## A target transverse speed of sound among crystals of space group P6_3/mmc that contain boron

Which of 13 crystals of space group P6_3/mmc that contain boron has a transverse speed of sound of 4.0 km/s, within 0.2 km/s? We calculated the transverse speed of sound for one candidate at a time with PBEsol in the unnamed code. Previous calculations provide the mean nearest-neighbour distance for every candidate, listed below.

```
candidate,mean nearest-neighbour distance (Å)
Ti2InB,2.40
VB2,1.87
TaB2,1.95
Pb3BPO3,2.03
CrB2,1.85
Sr3BPO3,2.04
MoB2,1.93
OsB2,1.97
Ca3BPO3,1.95
WB2,1.93
Ba3BPO3,2.13
Ti2AlB,2.35
Zr2RuB,2.47
```

The choice is guided by earlier results for crystals of space group P6_3/mmc that contain boron: in these, a larger mean nearest-neighbour distance usually comes with a lower transverse speed of sound.

1. The first candidate is WB2, with a transverse speed of sound of 4.3 km/s.
2. Above the target, hence a larger mean nearest-neighbour distance: OsB2, with 1.97 Å, gives 3.9 km/s.

This is the crystal sought, so the search ends here.